Search over share of Br replaced by I for a target bulk modulus in LiBr (rock salt)

The objective was a bulk modulus of 29.1 GPa (tolerance 0.3 GPa) for LiBr (rock salt), adjusted through the share of Br replaced by I. Runs were done in UPET with PET-OMAD-S. Runs were possible only at 0, 25, 75 and 100 %.

The starting point was 75 %. The result was 22.9 GPa.

This was too low. With only one run, the direction was not yet known, so a second run was made at 100 %. It gave 21.7 GPa.

That step was in the wrong direction. A run at 0 % on the opposite side followed and returned 29.8 GPa.

With the target between the values at 0 % and 75 %, 25 % was chosen next, giving 28.3 GPa.

The search ended without a match. 0 % and 25 % were adjacent settings whose results bracketed 29.1 GPa, yet both fell outside the tolerance. 0 % came closest at 29.8 GPa, and a straight line between the two results reached the target at roughly 12 %.